Screening crystals that contain bismuth for a target volume per atom

The search covers 10 crystals that contain bismuth, with the goal of a volume per atom of 10.77 Å³ within 0.30 Å³. One candidate at a time is calculated with PBE+U, run in VASP.

Each candidate's mean atomic mass, which is already available, is given in the table below.

| candidate | mean atomic mass (u) |
|---|---|
| Li3Co4BiO8 (C2/m) | 37.1 |
| Zn2Co3BiO8 (R-3m) | 46.0 |
| GdFe2BiO6 (Pmc2_1) | 57.4 |
| Mn2Al2Bi2O9 (Pbam) | 48.4 |
| TiNiBiO5 (P-1) | 49.4 |
| La4EuZn2Bi (I4/mcm) | 130.9 |
| Mn6CrBiO12 (Cm) | 39.1 |
| LiCr2BiO6 (Cmm2) | 41.6 |
| BaNiBiO4 (Pnma) | 67.0 |
| Fe2CoBi3O9 (C2/m) | 62.8 |

Previous work on crystals that contain bismuth indicates that a higher mean atomic mass usually accompanies a larger volume per atom. This relation helps decide which candidate to try next.

The search starts with GdFe2BiO6. Its calculated volume per atom is 12.10 Å³. As the result exceeds the target, we turn to a crystal with a lower mean atomic mass, namely Mn2Al2Bi2O9 (48.4 u), which yields 13.57 Å³. The result for Mn2Al2Bi2O9 went in the opposite direction to what the rule of thumb suggests, so the mean atomic mass is not the whole story. We go on with the search. Since the last result is too high, Li3Co4BiO8 is chosen next for its lower mean atomic mass of 37.1 u. The calculation gives 10.17 Å³. A straight line through the last two results puts the target at a mean atomic mass of about 39.1 u. Of the candidates left, Mn6CrBiO12 (39.1 u) comes nearest, and it gave 10.96 Å³. Its result matches the target of 10.77 Å³ within the tolerance, so the search stops after four runs with this crystal.